**The biaxial strain in the (010) plane that gives Mg2SiGeN4 (P2_1) a chosen density**

The target is a density of 3.77 g/cm³ for Mg2SiGeN4 (P2_1), within 0.01 g/cm³. The setting to vary is biaxial strain in the (010) plane. Each run uses PET-OMAD-S in UPET. The settings at which a calculation may be performed are restricted to -1, -0.5, 0, +0.5 and +1 %.

Start at 0 %. The result is 3.80 g/cm³. So far the result was too high. It is known that stretching a crystal usually lowers its density. That pointed to +0.5 % as the next setting. The run gave 3.78 g/cm³. This is within the tolerance. The search ends here.